# A search for a given elastic constant C44 among crystals that contain cobalt

Which of 12 crystals that contain cobalt has an elastic constant C44 of 50.30 GPa, within 3.00 GPa? The elastic constant C44 is calculated with rigid-ion Morse in LAMMPS, one candidate at a time.

The table below lists the volume per atom of every candidate, taken from earlier calculations.

```
candidate          volume per atom (Å³)
Sc2CoSnO6 (P-6m2)                 12.41
Mn3Co2O5 (R-3m)                   10.37
Mg5CoO6 (P3m1)                    12.05
Mg3Co5O8 (P3m1)                   12.01
TiCoNiSnO6 (R3)                   10.92
ZrTiCo2O6 (R3)                    11.27
CoO (rock salt)                    9.55
ZrTiCoNiO6 (R3)                   11.15
Co2Ni3O5 (R-3m)                    9.33
TiCo2SnO6 (R3)                    11.04
CoNi5O6 (P-3m1)                    9.25
MgCoO2 (P3m1)                     12.02
```

For crystals that contain cobalt, the volume per atom and the elastic constant C44 mostly move in opposite directions in earlier results, with a larger volume per atom going with a lower elastic constant C44. The choice below follows this.

We start with MgCoO2. Its elastic constant C44 comes out as 39.99 GPa. Since the result is too low, we pick a crystal with a smaller volume per atom, namely ZrTiCo2O6 (11.27 Å³), and get 43.44 GPa. From a linear estimate based on the last two results, the target lies near a volume per atom of 9.78 Å³. We take CoO (9.55 Å³) and get 106.94 GPa. Next, a linear estimate from the last two results gives a volume per atom of about 11.08 Å³, so TiCo2SnO6 (11.04 Å³) is calculated. It gives 44.84 GPa. The last two results, joined by a straight line, point to a volume per atom of about 10.91 Å³. Of those left, TiCoNiSnO6 with 10.92 Å³ is nearest. It yields 51.40 GPa. This crystal matches the target of 50.30 GPa within the tolerance, so it is the one we were looking for.